To settle which biaxial strain in the (0001) plane yields a volume per atom of 15.77 Å³ for InN (wurtzite), within 0.02 Å³, a series of PBEsol calculations was run in VASP 6.6.1. Runs are available at -0.75, 0, +0.75 and +1.5 % and at no other settings.

The first run, at 0 %, gives 15.50 Å³. So far the result is too low. Physics offers a guide here: stretching a crystal usually gives it more volume. Following that hint, the next run uses +0.75 % and yields 15.64 Å³. On a linear estimate, the target lies at about +1.45 %. The nearest setting that can be used is +1.5 %, and it gives 15.77 Å³. That falls inside the tolerance, which brings the search to a close.